At which thickness of a film with (110) faces does the band gap of AlN (zinc blende) reach 2.4 eV, within 0.1 eV? RPBE calculations in SIESTA answer this. The entries for this crystal cover 4.7, 7.8, 10.9 and 14 Å and no other settings.

At 14 Å, the starting point, the result is 2.7 eV. Because the first run, at the end of the range, gave too high a value, all remaining candidates lie on one side. The next is 7.8 Å, with a result of 2.4 eV. The result lies within the tolerance, and the search stops here.